At what pressure is the mean nearest-neighbour distance of WSe2 (P6_3/mmc) 2.530 Å, to within 0.001 Å? We find out with MACE-MPA-0+D3(BJ) calculations in MACE. Runs are possible only at 0, 1.5, 3 and 6 GPa.

A run at 0 GPa opens the search with 2.540 Å.

The current result is too high. It is known that pressure usually brings the atoms closer together. This points to 3 GPa, which gives 2.530 Å.

With this result inside the tolerance, the search ends. It takes two runs in all.